## Searching crystals that contain sulfur for a wanted minimum direct gap

Question: which of 12 crystals that contain sulfur reaches a minimum direct gap of 1.14 eV, to within 0.08 eV? Candidates are run one after another with LDA in GPAW with local orbitals. All geometries were relaxed with PBEsol first, and the values here were calculated on those.

For each candidate, the mean atomic mass is already available:

```
candidate    structure  mean atomic mass (u)
CdS        zinc blende                  72.2
BeCdSeS            R3m                  58.1
ZnBeS2            P3m1                  34.6
BeSnS2            P3m1                  48.0
ZnCd2S3           P3m1                  64.4
MgCdSeS            R3m                  61.9
BeHgS2            P3m1                  68.4
ZnCdSeS            R3m                  72.2
VCu3S4           P-43m                  46.2
CdZnS2            P3m1                  60.5
SrS          rock salt                  59.8
MgGeS3             R-3                  38.6
```

Among crystals that contain sulfur, a higher mean atomic mass has mostly gone with a smaller minimum direct gap in earlier results, and the search uses that as a guide.

First up is BeHgS2. Its minimum direct gap comes out at 0.64 eV. Too low. We move to a lower mean atomic mass and try CdZnS2 (60.5 u), which gives 1.13 eV. This is the crystal the search was after, found after two runs.